### Which of the crystals of three elements has the wanted band gap

Target: a band gap of 2.320 eV, give or take 0.200 eV. Candidates: 11 crystals of three elements. Method: HSE06@PBE in GPAW, one crystal per run. Structure relaxation was done separately, with PBEsol.

The mean atomic mass is known for all candidates. Here it is:

| candidate | mean atomic mass (u) |
|---|---|
| AlTlF4 (P4/mmm) | 51 |
| LuBO3 (R-3c) | 47 |
| Sn2OF5 (C2/m) | 44 |
| MgCd2Te3 (I-4m2) | 105 |
| SiGeO4 (P2_12_12) | 27 |
| Hf3Sn3N8 (R-3m) | 72 |
| Si3SnO8 (C2) | 28 |
| Ga3As2P (Pmm2) | 65 |
| Ga7As3P4 (Cm) | 60 |
| CsAlF4 (I-4m2) | 39 |
| Zn5Cd3S8 (P3m1) | 58 |

Earlier results for crystals of three elements show that those with a higher mean atomic mass mostly have a smaller band gap. That guides the choice here.

Starting with MgCd2Te3, we get a band gap of 1.970 eV. Too low, so we go to a lower mean atomic mass: Hf3Sn3N8 (72 u), which gives 1.329 eV. That is further off, although the mean atomic mass of Hf3Sn3N8 pointed the other way. So the mean atomic mass is only a guide. The search continues. Since that is too low, we pick a crystal with a lower mean atomic mass, namely Ga3As2P at 65 u. It gives 1.738 eV. The last two results, on a straight line, point to a mean atomic mass of about 55 u. Zn5Cd3S8 is closest with 58 u and gives 2.315 eV. So this is the crystal we were looking for.